## Finding the pressure that gives Mg (hcp) a chosen change in volume per atom

Suppose we want the change in volume per atom of Mg (hcp) to be -10.0 %, within 0.6 %. At which pressure does this happen? We find out through calculations with r2SCAN, run in the unnamed plane-wave code. Only 2, 4, 6 and 8 GPa are available as settings for the runs, and any answer must be chosen from among them.

Our first calculation, at 4 GPa, yields -8.2 %.

That lies above the target, and one run alone cannot tell us the direction. A second run at 6 GPa gives -11.3 %. No setting hits the target -10.0 % within the tolerance. It lies between the results for 4 GPa and 6 GPa, two neighbouring settings, and 6 GPa is the nearer of them, with -11.3 %. A straight line between those two results would meet the target at about 5.2 GPa.